This section searches for the biaxial strain in the (100) plane at which Al5InN6 (Cm) has a mean nearest-neighbour distance of 1.903 Å, within 0.001 Å. The runs use r2SCAN in VASP 6.6.1. Results are available for -1.2, 0, +1.2 and +2.4 %, and nowhere in between.

Starting at +1.2 % gives a value of 1.911 Å.

So far the result is too high, and stretching a crystal usually moves its atoms apart. This points to −1.2 % as the next setting. It gives 1.896 Å.

The last two runs, joined by a straight line, point to about −0.1 %. The nearest setting available is 0 %, and it gives 1.904 Å.

This meets the target: at 0 % the value is 1.904 Å, close enough to 1.903 Å, after three runs in all.